We searched for the biaxial strain in the (100) plane at which SrCuO2 (P4/mmm) had a volume per atom of 12.628 Å³, allowing a deviation of 0.030 Å³. All runs used r2SCAN in VASP 6.6.1. We restricted ourselves to -3.6, -2.4, -1.2 and 0 %, because no calculations could be carried out at any other setting.

Our first run was at 0 %. It gave 13.236 Å³. We were too high at this stage. Since stretching a crystal usually gives it more volume, we moved to -2.4 %, on the side that should correct this. That run gave 12.813 Å³.

From the last two points, a straight line gave about -3.4 % for the target. The nearest available setting was -3.6 %. It gave 12.608 Å³. This was within the tolerance, so the search stopped here.